The question addressed here is at which strain along [001] under uniaxial stress the maximum zone-centre phonon frequency without LO shift of Mg2C (antifluorite) reaches 425.32 cm⁻¹, within 1.00 cm⁻¹, and it is answered by PBEsol calculations in VASP. Calculations are available only at -3.6, -2.4, -1.2 and 0 %, so the answer can be given only in terms of these settings.

The first run, at 0 %, gives 405.84 cm⁻¹. The opening run used a setting at the limit of the range, and its value turned out to be too low. This left only one side of the range open, so the search moved on to -2.4 %, where the value was 425.06 cm⁻¹. The result is thus within the tolerance, which concludes the search after two runs.